For ZnCd3S4 (Cm), the strain along [100] under uniaxial stress giving a mean nearest-neighbour distance of 2.4449 Å, within 0.0007 Å, was sought. The runs used r2SCAN in VASP. Runs were available for -2.4, -1.2, 0, +1.2 and +2.4 %, and only for these.

Starting at 0 %, the calculation returned 2.4405 Å. The result up to this point was too low, and stretching a crystal usually moves its atoms apart. The search accordingly moved to +2.4 %, where the value was 2.4483 Å. Taking a straight line through the previous two runs, the target lay at about +1.4 %. +1.2 % was the nearest setting available and gave 2.4444 Å. The result lay within the tolerance of the target, so no further runs were made.

All runs are collected in the table below, in the sequence in which they were performed.

```
strain (%)  mean nearest-neighbour distance (Å)
0                                        2.4405
2.4                                      2.4483
1.2                                      2.4444
```